**Finding the biaxial strain in the (001) plane that gives Lu2CdS4 (spinel) a target volume per atom**

The target here is a volume per atom of 24.707 Å³ for Lu2CdS4 (spinel), accepted within 0.030 Å³. Runs at different values of the biaxial strain in the (001) plane are calculated with PBE in GPAW until one meets it. Only the settings -1.6, -0.8, 0, +0.8 and +1.6 % can be computed.

Starting at 0 %, the calculation returns 24.551 Å³. A result that is too low can be corrected with a known relation, namely that stretching a crystal usually gives it more volume. Following it, the search continues at +1.6 %, which gives 24.836 Å³.

The last two results define a straight line that reaches the target at about +0.88 %. Since the closest setting available is +0.8 %, the next run uses it and gives 24.698 Å³. The search is complete after three runs, because this value is within the tolerance.